At which strain along [0001] under uniaxial stress does PdTe (NiAs type) have a basal-plane product of resistivity and mean free path of 11.376 ×10⁻¹⁶ Ω m², to within 0.030 ×10⁻¹⁶ Ω m²? We address this with PBEsol calculations in the unnamed code. Calculations could be carried out at -3.6, -2.4, -1.2 and 0 % and at no other settings.

We begin at 0 %. The result is 11.669 ×10⁻¹⁶ Ω m².

Since the first setting lies at one end of the range, a result that is too high leaves only one side open. The search moves to −1.2 %. This run gives 11.383 ×10⁻¹⁶ Ω m². This is close enough to the target value of 11.376 ×10⁻¹⁶ Ω m². The search therefore ends.